This section follows a search for the biaxial strain in the (001) plane that gives ZrAs (rock salt) a Fermi velocity of 7.01 ×10⁵ m/s, within 0.01 ×10⁵ m/s, the Fermi velocity being calculated with PBE in GPAW. The search is confined to the settings 0, +0.5, +1 and +1.5 %, since these are the only ones at which a run can be made.

A first calculation at 0 % yields 7.16 ×10⁵ m/s. The search began at an end of the available settings, where the result proved too high. With every remaining option on the opposite side, the natural next step was +0.5 %, and it produced 7.08 ×10⁵ m/s. A linear estimate from the last two results places the target at about +0.94 %, so the next run is made at +1 %, the closest setting available, and gives 7.01 ×10⁵ m/s. This meets the target 7.01 ×10⁵ m/s within the tolerance, which concludes the search after three runs.